Question: at which biaxial strain in the (001) plane does the density of MgCu2 (cubic Laves) reach 5.96 g/cm³, within 0.01 g/cm³? We answer it with calculations using PBE+D3(BJ) in VASP. The available settings are -2, -1, 0, +1 and +2 %. There are no runs at any other setting.

Starting point: +1 %, which gives 6.02 g/cm³.

Current value: too high. The physics says that stretching a crystal usually lowers its density, so the next setting is +2 %, and it yields 5.96 g/cm³. That meets the target of 5.96 g/cm³ within the tolerance, which ends the search.